## Looking among films that contain germanium for one with a given ionisation energy

Which of these 11 films that contain germanium has an ionisation energy of 5.34 eV, give or take 0.10 eV? One candidate at a time, r2SCAN calculations in the unnamed code answer that. The table below lists the mean nearest-neighbour distance of each candidate, as known from earlier calculations.

```
candidate         crystal structure                              film  mean nearest-neighbour distance (Å)
TiGeO4(010)                    Cmmm                             6.4 Å                               1.8389
Ag2GeTeS2(010)                 Imm2                             5.9 Å                               2.3545
MgSc2GeO6(010)               P2_1/c                            10.6 Å                               1.9173
ZrGe2O6(10-11)                    –            12 Å, O at the surface                               1.8687
SiGeN2O(100)                   P2_1                             9.5 Å                               1.6742
CaMgGe(110)            half-Heusler                             9.6 Å                               2.8227
Sc2Ge2Te4Se(010)                 Cm                             5.8 Å                               2.6948
Ge3F(111)                         –  10 Å, H-capped, F at the surface                               2.0891
Si2GeSnC2(100)                I-4m2                             3.5 Å                               1.9543
CdGeAs2(110)                  I-42d                            16.8 Å                               2.4755
GeN2(001)                      Pa-3                             4.7 Å                               1.6159
```

Among films that contain germanium, a larger mean nearest-neighbour distance mostly goes with a lower ionisation energy, at least in earlier results. That is a useful guide here.

A first run on Si2GeSnC2(100) yields 4.08 eV.

With the last result too low, GeN2(001) follows (mean nearest-neighbour distance 1.6159 Å, which is smaller), and it gives 5.30 eV.

It falls within the tolerance, so the crystal has been found.